# Screening crystals of space group Pmm2 that contain sulfur by band gap

Here is the search for a band gap of 1.27 eV, within 0.05 eV, among 11 crystals of space group Pmm2 that contain sulfur. Each candidate was calculated in turn with HSE06@PBE in GPAW. These calculations start from structures that had already been relaxed with r2SCAN.

The mean atomic mass was already known for every candidate, as listed below.

```
candidate     mean atomic mass (u)
Zn2Cd2Te2SeS                  90.2
TaNbS5                        62.0
Be3HgSe2S2                    56.2
Cd3HgSe2S2                    95.0
Mg2Hg2Te3S                   108.1
Cd4TeSe2S                     95.9
Pb8Se5S3                     134.3
MgCdHg2S4                     83.3
MgGeCS                        35.3
Mg2Cd2Te3S                    86.0
Mg3HgSe2S2                    61.9
```

The guide here was a trend from earlier results for crystals of space group Pmm2 that contain sulfur, in which a higher mean atomic mass mostly comes with a smaller band gap.

The first candidate was Cd4TeSe2S, and its band gap came out as 1.09 eV.

Too low, so I picked Mg2Cd2Te3S, whose mean atomic mass of 86.0 u is lower. Its result was 1.83 eV.

Going by a straight line through the last two results, a mean atomic mass of about 93.5 u should hit the target. That made Cd3HgSe2S2, with 95.0 u, the next choice, and it gave 1.12 eV.

Drawing a straight line through the last two points suggests a mean atomic mass of roughly 93.1 u. The closest remaining candidate is Zn2Cd2Te2SeS, at 90.2 u, which gave 1.24 eV.

Since this is within the tolerance, this crystal is the answer, found after four runs.